The goal is a mean nearest-neighbour distance of 1.8366 Å for AlGa3O6 (Cm), with a tolerance of 0.0009 Å. We vary the biaxial strain in the (010) plane and calculate each case with PET-OMAD-S in UPET. Runs can only be made at -2.25, -1.5, -0.75 and 0 %.

We start at -0.75 %. The result is 1.8308 Å.

Here the result is too low. Since stretching a crystal usually moves its atoms apart, we can tell where to look rather than guess. The next run uses 0 %, and it yields 1.8372 Å.

The result lies within the tolerance, so no further runs are needed.